# Screening of crystals of space group P4/mmm for a given formation energy

The goal is a crystal with a formation energy of −2.343 eV/atom, within 0.100 eV/atom. The candidates are 11 crystals of space group P4/mmm. We compute them one after another with PBE in CP2K.

The table gives the mean nearest-neighbour distance of the candidates, taken from earlier calculations.

\begin{tabular}{lr}
\hline
candidate & mean nearest-neighbour distance (Å) \\
\hline
NbMoGe4 & 2.75 \\
ZnCdSn2O4 & 2.44 \\
CaZrSeO2 & 2.38 \\
ZrHfCO & 2.30 \\
Rb5ICl4 & 3.41 \\
Cs5ICl4 & 3.57 \\
LaYSc2O6 & 2.18 \\
Sr3Ti2SnO9 & 2.15 \\
Sn2SbI & 3.21 \\
Pt8Si3Ge & 2.50 \\
TiMo3 & 2.73 \\
\hline
\end{tabular}

Among crystals of space group P4/mmm, those with a larger mean nearest-neighbour distance mostly have a higher formation energy, according to earlier results. The search uses this trend.

1. The first candidate is Sn2SbI. Its formation energy comes out as −0.061 eV/atom.
2. This exceeds the target. The next candidate has a smaller mean nearest-neighbour distance. We choose LaYSc2O6, with 2.18 Å, which yields −3.195 eV/atom.
3. We draw a straight line through the last two results. It places the target near a mean nearest-neighbour distance of 2.46 Å. The nearest remaining candidate, ZnCdSn2O4 at 2.44 Å, gives −0.829 eV/atom.
4. By a linear estimate, the target corresponds to a mean nearest-neighbour distance of about 2.27 Å. ZrHfCO, at 2.30 Å, is the nearest remaining choice. It yields −1.706 eV/atom.

The search ends without a match. The results so far and the search rule place the wanted crystal at a mean nearest-neighbour distance between 2.18 Å and 2.30 Å. No untried candidate has a mean nearest-neighbour distance in that range. The closest result was that of ZrHfCO, at −1.706 eV/atom.